The question considered here is which pressure brings the mean nearest-neighbour distance of RbBr (rock salt) to 3.317 Å, to within 0.010 Å. It is answered by calculations in Quantum ESPRESSO with PBE+SOC. Runs were possible at 0, 1, 2, 3 and 4 GPa only, and the discussion below is confined to these settings.

The search begins at 1 GPa, where the result is 3.426 Å. At 2 GPa, the calculation gives 3.366 Å. This setting was selected because the preceding value was too high and because pressure usually brings the atoms closer together. The straight line defined by the last two results crosses the target at roughly 2.8 GPa. The run at 3 GPa, the nearest setting, gives 3.318 Å. This is sufficiently close to the target value of 3.317 Å, and the search ends here.